The task is to find the share of Br replaced by I that brings the formation energy of K4Br3Cl (Im-3m) to −1.68 eV/atom within 0.01 eV/atom. To this end, calculations were performed with PBEsol in VASP 6.6.1. Runs are possible at 0, 33.3, 66.7 and 100 % and at no other settings.

The initial run was made at 100 % and produced −1.63 eV/atom. The first run used the setting at one end of the range, and its value came out too high. That leaves only the settings on one side, so 66.7 % is tried next. It gives −1.69 eV/atom. The search is therefore complete, having required two runs in total. Between the runs, an interpolation places the exact value of −1.68 eV/atom at about 72.2 %.